We searched 13 crystals that contain strontium for one with a maximum instantaneous d-shell moment of 1.783 μB, within 0.100 μB, calculating the maximum instantaneous d-shell moment of each candidate in turn with PBEsol+DMFT in w2dynamics 1.1.5 on the bands of Quantum ESPRESSO 7.5. Structural relaxation had been carried out earlier with PBEsol, and the relaxed structures were used as given. The calculations assume a paramagnet at 600 K.

Earlier calculations had given the maximum lasting d-shell moment for every candidate. The values were as follows.

```
candidate	structure	max. lasting moment of a d shell (μB)
SrNiWAs2	I-4m2	0.1
SrTiNiAs2	I-4m2	0.1
SrCuO2	P4/mmm	0.2
SrCrO2	P4/mmm	3.8
SrMnNiAs2	I-4m2	2.6
SrVNiAs2	I-4m2	1.0
SrMnBi2	I4/mmm	4.7
SrMnSeO6	P312	2.9
SrTaNiAs2	I-4m2	0.1
Ba2SrRuS6	R-3	1.4
SrMnWO6	P312	2.9
SrTiGaIr	F-43m	0.1
Sr2FePbO6	I4/m	3.5
```

For crystals that contain strontium, earlier results had shown that the maximum lasting d-shell moment and the maximum instantaneous d-shell moment mostly rose together, with a larger maximum lasting d-shell moment giving a larger maximum instantaneous d-shell moment. We relied on this when choosing. The search began with Sr2FePbO6. Its maximum instantaneous d-shell moment was calculated as 3.709 μB. The result was above the target, and we moved to a smaller maximum lasting d-shell moment with SrVNiAs2 (1.0 μB), which gave 2.108 μB. A linear estimate from the last two results placed the target near a maximum lasting d-shell moment of 0.5 μB. The closest remaining candidate was SrCuO2 (0.2 μB), which gave 0.752 μB. No crystal was found. The guiding rule, together with the values obtained so far, narrowed the expected maximum lasting d-shell moment to the range from 0.2 μB to 1.0 μB, yet no candidate left untried lay within it. The nearest value came from SrVNiAs2, which gave 2.108 μB.